This section looks for the strain along [0001] under uniaxial stress at which the volume per atom of Si3Ge (R3m) is 20.98 Å³, within 0.03 Å³. All runs use PBEsol in VASP. Calculations can be carried out only at the following settings: -2.4, -1.2, 0, +1.2 and +2.4 %.

The search starts at 0 %, which gives 20.65 Å³. It is known that stretching a crystal usually gives it more volume. With the current value too low, the search moves to +1.2 %, and the run returns 20.81 Å³. Using a straight line through the last two runs, the estimate is about +2.5 %. The nearest setting, +2.4 %, yields 20.98 Å³. The search is complete, since this value is within the tolerance.